## A target effective hole mass among crystals that contain aluminium

Among 11 crystals that contain aluminium, we look for one with an effective hole mass of 0.53 mₑ, within 0.09 mₑ. Each candidate is calculated in turn, using PBE in FLEUR MaX-R8.1. Structural relaxation was carried out earlier with PBEsol and not repeated for these calculations.

From earlier calculations, the candidates have these values of band gap:

| candidate | band gap (eV) |
|---|---|
| YAlAsP (R3m) | 1.4 |
| AlGa2SbAs2 (I-4m2) | 0.3 |
| Sc2AlGaN4 (P3m1) | 2.8 |
| Sc2AlInN4 (P4/mmm) | 0.9 |
| ScAl2GaN4 (P-42m) | 3.0 |
| LaLuAl2O6 (R32) | 4.9 |
| Sc2AlInN4 (I4/mmm) | 0.8 |
| YScAl2N4 (P2/m) | 0.6 |
| Y2Al3In3N8 (R-3m) | 1.5 |
| AlBiO3 (R-3c) | 2.6 |
| Al3As2P (Imm2) | 1.4 |

Among crystals that contain aluminium, a larger band gap has mostly gone together with a larger effective hole mass in earlier results, and we use this to choose.

The first candidate is LaLuAl2O6, with an effective hole mass of 0.94 mₑ.

That is too high, so next we take a crystal with a smaller band gap: ScAl2GaN4, whose band gap is 3.0 eV. It gives 2.63 mₑ.

The result for ScAl2GaN4 runs against the guide and away from the target, which shows that the band gap alone does not settle the matter. The search continues. To bring the value down, we pick AlGa2SbAs2, whose band gap of 0.3 eV is smaller. This yields 0.08 mₑ.

Fitting a straight line to the last two results gives a band gap of about 0.8 eV for the target. The best match left is Sc2AlInN4 (I4/mmm), with 0.8 eV, and it gives 0.49 mₑ.

This result is within the tolerance of the target value, so the search stops, having needed four runs.